At what share of Mn replaced by Fe does the net spin moment per atom of MnCoP (Pnma) come to 0.639 μB, within 0.020 μB? To find out, calculations were run with PBEsol in VASP. Calculations are available only at the settings 0, 25, 50, 75 and 100 %.

The first run, at 25 %, gives 0.882 μB.

The value is above the target, and one result alone does not indicate the direction to go. A second run at 50 % gives 0.817 μB.

The last step went in the right direction but not far enough, so the next run is made further on, at 100 %. It gives 0.651 μB.

The result falls within the tolerance, which ends the search after three runs.

The complete sequence of runs is shown in the table that follows, from first to last.

```
share replaced (%)  net moment per atom (μB)
25                                     0.882
50                                     0.817
100                                    0.651
```